The task is to find the share of Ge replaced by As at which Ge (diamond) has a lattice parameter a of 5.784 Å, within 0.002 Å. Calculations with PBE, run in GPAW 26.7.0, provide the answer. The available runs cover 0, 1.85, 3.12 and 6.25 % and nothing in between.

We start at 6.25 % and obtain 5.802 Å. An extreme setting was tried first, and the result was too high. The settings on the far side of it do not exist, so the search turns to 3.12 %. This run gives 5.789 Å. A linear estimate from the last two results points to about 1.9 %. We run the nearest available setting, 1.85 %, and get 5.784 Å. With the target reached within the tolerance, no further runs are needed. In total the search took three runs.